The task is to find the thickness of a film with (11-20) faces at which Zn3BeSeS3 (P3m1) has an ionisation energy of 5.75 eV. A result within 0.03 eV counts. We use PBE+D3(BJ) in VASP 6.6.1. Before these calculations, each structure was relaxed with PBEsol. Our choice is limited to 3.7, 5.6, 7.5 and 9.4 Å. Any other setting is outside what we can compute.

Run one, at 5.6 Å, gives 6.07 eV. We are too high, and one point says nothing about the slope. Next we run at 9.4 Å, and get 5.77 eV. That is within the tolerance, so the search ends.